This section looks for a formation energy of -1.707 eV/atom, to within 0.070 eV/atom, among 12 crystals that contain zinc. The formation energy of each candidate is computed separately with r2SCAN in GPAW. The following table lists the mean atomic mass of each candidate, which is already available.

| candidate | mean atomic mass (u) |
|---|---|
| MgZn2Se2S (P3m1) | 57.51 |
| Zn6WMoN8 (Pm) | 49.01 |
| ZnSiO3 (Cm) | 28.29 |
| MgZnCdHgTe4 (Aem2) | 114.14 |
| Zn3Hg3Te5Se (P3m1) | 126.24 |
| Zn2SeS (P-4m2) | 60.45 |
| MgZnCd2S4 (P3m1) | 55.34 |
| ZnGeO3 (R-3) | 37.20 |
| MgZnCd2O4 (Cmc2_1) | 47.31 |
| Zn2CdTe3 (Cmc2_1) | 104.33 |
| ZnSi2SnO6 (C2/c) | 33.63 |
| Zn4Si3GeN8 (P-4) | 33.15 |

Since earlier results for crystals that contain zinc mostly pair a higher mean atomic mass with a higher formation energy, the candidates are chosen accordingly. The first candidate is ZnSiO3, with a formation energy of -2.141 eV/atom. Being below the target, this calls for a higher mean atomic mass. MgZnCd2O4, at 47.31 u, gives -1.692 eV/atom. This crystal satisfies the tolerance and is the one looked for, and the search concludes after two runs.